Effect of strain along [1-100] under uniaxial stress on the maximum zone-centre phonon frequency without LO shift of SiGe (wurtzite)

The question is which strain along [1-100] under uniaxial stress brings the maximum zone-centre phonon frequency without LO shift of SiGe (wurtzite) to 401 cm⁻¹, within 1 cm⁻¹. It is answered with PBE in the unnamed code. Values are available at -2, -1, 0, +1 and +2 %. Other settings have no entries.

We start at +2 %. This gives 393 cm⁻¹.

At the end setting of the first run, the value was too low. So the search can only move one way. +1 % comes next, with a result of 395 cm⁻¹.

A straight line through the last two runs reaches the target at about -2.0 %. The nearest available setting is -2 %. It gives 404 cm⁻¹.

By a straight line through the last two points, the target lies at about -1.0 %. Nearest setting: -1 %. Result: 400 cm⁻¹.

The target is met within the tolerance. The search ends after four runs.